## Selecting by density of states near the Fermi level among crystals that contain tungsten

My question here is which of 11 crystals that contain tungsten reaches a density of states near the Fermi level of 0.46 states/eV per atom, with a tolerance of 0.02 states/eV per atom. I answered it by calculating candidates one after another with RPBE in VASP. Before these calculations, I relaxed the structures with a different method, PBEsol. The table below gives the mean atomic mass of every candidate, which was known before the search began.

| candidate | mean atomic mass (u) |
|---|---|
| W2C (CdI2 type) | 126.6 |
| Ta2NbW3 (Cmm2) | 167.7 |
| Ta2WC3 (Immm) | 97.0 |
| WMoN2 (Pmm2) | 77.0 |
| TaCo6W (P-6m2) | 89.8 |
| TaW (Cmmm) | 182.4 |
| TaW (R-3m) | 182.4 |
| WMoSe6 (Amm2) | 94.2 |
| TiWC2 (P-6m2) | 63.9 |
| TiTaWC3 (I4mm) | 74.8 |
| Ta2W3Mo (Cmm2) | 168.2 |

In earlier results for crystals that contain tungsten, the mean atomic mass and the density of states near the Fermi level have mostly risen together, a higher mean atomic mass going with a higher density of states near the Fermi level. I follow this trend in picking the next candidate.

The first candidate is Ta2NbW3, with a density of states near the Fermi level of 0.74 states/eV per atom. As the value is too high, I went on to W2C, whose mean atomic mass of 126.6 u is lower. The calculation gives 0.47 states/eV per atom. The search is over: this is the crystal that meets the target of 0.46 states/eV per atom.